# Finding a crystal with a set minimum direct gap among crystals that contain phosphorus

The question was which of 12 crystals that contain phosphorus has a minimum direct gap of 3.861 eV, within 0.100 eV. We calculated the minimum direct gap for one candidate at a time with r2SCAN+rVV10 in VASP. All calculations started from structures that had been relaxed with r2SCAN. The table below gives the known mean atomic mass of each candidate.

```
candidate	mean atomic mass (u)
Al3InP4 (P-4m2)	40.0
NaSrIn3P4 (P-43m)	64.3
InBP2 (R3m)	46.9
Zn3P2 (Ia-3)	51.6
InPO4 (P3_121)	35.0
YCd2PC (P4mm)	71.3
TaAl2PO8 (P2)	32.8
Al2Ga2SbP3 (Amm2)	51.0
AlGa4P5 (I-4m2)	46.1
In6P5N (P31m)	71.5
AlGa2AsP2 (Imm2)	50.5
Al5GaAs2P4 (Cm)	39.9
```

We used a trend from earlier results for crystals that contain phosphorus: those with a higher mean atomic mass mostly have a smaller minimum direct gap.

1. First calculated was TaAl2PO8, with a minimum direct gap of 4.099 eV.
2. This was too high, so a crystal with a higher mean atomic mass came next: Al5GaAs2P4, whose mean atomic mass is 39.9 u. It gave 1.903 eV.
3. A linear estimate gave about 33.6 u for the mean atomic mass. The closest candidate left was InPO4, with 35.0 u, and it came out at 3.840 eV.

So this was the crystal in question, found after three runs.